Matching a target change in volume per atom across lead-doped crystals

Which of 8 lead-doped crystals reaches a change in volume per atom of 2.5 %, within 0.1 %? We answer this with r2SCAN in VASP 6.6.1, calculating one candidate at a time.

The following table lists the distance to the site's neighbours for each candidate, taken from earlier calculations.

```
candidate   crystal structure                      defect  mean distance to neighbours (Å)
Al3GaAs2P2                 Pm  Pb-doped, cell of 32 atoms                             2.71
Al7GaAs8                P-4m2  Pb-doped, cell of 32 atoms                             2.76
InCuO2               P6_3/mmc  Pb-doped, cell of 32 atoms                             2.34
Al2Ga3InN6                 Pm  Pb-doped, cell of 24 atoms                             2.23
AlIn3N4                 P-43m  Pb-doped, cell of 32 atoms                             2.24
MgZn2                P6_3/mmc  Pb-doped, cell of 36 atoms                             3.13
Zr3HfTiN5                 R3m  Pb-doped, cell of 40 atoms                             2.45
Al2In3As5                Imm2  Pb-doped, cell of 30 atoms                             2.78
```

This trend holds for lead-doped crystals in earlier results: as the distance to the site's neighbours gets larger, the change in volume per atom mostly gets smaller. It guides which candidate comes next.

First, we calculate Pb-doped MgZn2 and obtain 2.1 %. Since the value is too low, we move to a smaller distance to the site's neighbours and calculate Pb-doped Al2In3As5 (2.78 Å), which yields 1.6 %. The rule of thumb fails for Pb-doped Al2In3As5, whose result moves away from the target. Other factors besides the distance to the site's neighbours matter. Since the value is too low, we move to a smaller distance to the site's neighbours and calculate Pb-doped Zr3HfTiN5 (2.45 Å), which yields 2.6 %. With 2.6 %, Pb-doped Zr3HfTiN5 meets the target of 2.5 %. The search takes three runs.